For WTeSe (single layer), the question is which biaxial strain in its plane brings the band gap to 1.305 eV, within 0.002 eV. Runs with PBE in PySCF 2.15.1 settle it. The structures used here are not relaxed with the present method but had been relaxed earlier with PBEsol. We are restricted to the settings -2.4, -1.2, 0, +1.2 and +2.4 %, since these are the only ones for which calculations can be run.

Starting at 0 %, we find 1.251 eV. Too low, then. To learn which way the value moves, a second run is made at +2.4 %, yielding 1.045 eV.

The last step went the wrong way, so the next run is made on the other side, at −2.4 %. It gives 1.304 eV. That is within the tolerance, and the search stops here.